### Finding the biaxial strain in the (0001) plane that gives GaAl3N4 (P3m1) a wanted minimum direct gap

At what biaxial strain in the (0001) plane does GaAl3N4 (P3m1) have a minimum direct gap of 4.822 eV, to within 0.020 eV? I find out with calculations in VASP 6.6.1, using G0W0@PBE. The structures used here had been relaxed beforehand with PBEsol, not with the method of the calculations themselves. The available settings are limited to -1.5, 0, +1.5 and +3 %. No other settings can be run.

Beginning with +1.5 %, I get 4.700 eV. Too low. To find the direction I need a second point, and at +3 % I obtain 4.397 eV. I reverse direction and try 0 %, as the last step went the wrong way. It yields 4.834 eV. This result lies close enough to 4.822 eV, and the search ends after three runs. By interpolating between the runs I estimate that exactly 4.822 eV is reached at about +0.13 %.